The band gap of CsF (rock salt) should come to 8.14 eV (tolerance 0.01 eV). The biaxial strain in the (001) plane is varied, and each setting is calculated with G0W0@PBE in VASP 6.6.1. All calculations start from structures relaxed with PBEsol. Runs can be done only at 0, +1, +2 and +3 %.

Starting at 0 %, the calculation gives 8.32 eV.

Too high on the first run, which already used an extreme setting. The remaining choices all lie on one side. Trying +2 %: 8.15 eV.

Close enough to 8.14 eV. Stopped after two runs.